For Sn2Se3S (P-3m1), the pressure is sought at which the lattice parameter c comes to 23.7337 Å, with a tolerance of 0.0400 Å. The runs are r2SCAN+D3(BJ) calculations performed in VASP. Runs can be performed at 0, 0.5, 1 and 1.5 GPa and at no other settings.

The initial run is made at 0 GPa and yields 24.5976 Å. The current value is too high. It is known that pressure usually shortens the lattice parameters. The search therefore moves to 1 GPa, which yields 23.9854 Å.

Linear estimation from the last two results places the target near 1.41 GPa. The closest setting available is 1.5 GPa, where the value is 23.7492 Å. Since this is within the tolerance, the search terminates here, having required three runs.